The lattice parameter c of InP3 (R-3m) is to be brought to 10.1817 Å, within 0.0020 Å, by choosing the share of P replaced by As. The calculations use VASP with PBE. Calculations can be done at 0, 4.17, 8.33 and 16.67 % and at no other setting.

Starting at 16.67 %, the result is 10.2426 Å.

A value that is too high at the outermost setting leaves a single direction open. The search therefore continues with 8.33 % and obtains 10.2332 Å.

The direction was right, but the step was too short. A run further on, at 4.17 %, gives 10.1858 Å.

The last step went the right way but not far enough, so the next run is at 0 %, further on. It gives 10.1808 Å.

With 10.1808 Å at 0 %, the target of 10.1817 Å is met after four runs.

An interpolation between runs puts the exact value of 10.1817 Å at about 0.75 %.

The runs discussed so far appear in the table below, in chronological order.

| share replaced (%) | c (Å) |
|---|---|
| 16.67 | 10.2426 |
| 8.33 | 10.2332 |
| 4.17 | 10.1858 |
| 0 | 10.1808 |